Among 10 crystals of space group Pmm2 that contain phosphorus, the aim is a minimum direct gap of 1.561 eV within 0.050 eV. Candidates are calculated one after another with PBE in Quantum ESPRESSO 7.5. From earlier calculations, the volume per atom of every candidate is already known, as listed below.

| candidate | volume per atom (Å³) |
|---|---|
| Mg4PTe2Br | 31.47 |
| Al3InAsP3 | 22.79 |
| Al3GaAs2P2 | 22.18 |
| Al3GaAsP3 | 21.50 |
| AlGaSbP | 25.15 |
| Al2Ga4Sb3P3 | 25.10 |
| Al4SbAs2P | 24.30 |
| Ga3InAs3P | 24.37 |
| AlInAsP | 24.85 |
| Cd4PTe2Br | 34.06 |

Earlier results for crystals of space group Pmm2 that contain phosphorus show that those with a larger volume per atom mostly have a smaller minimum direct gap. This guides the choice of candidates.

First comes AlGaSbP, whose minimum direct gap comes out as 0.344 eV. This is too low, so a crystal with a smaller volume per atom comes next: Al3GaAsP3, whose volume per atom is 21.50 Å³. It gives 1.577 eV. That is close enough to 1.561 eV, so the search stops after two runs.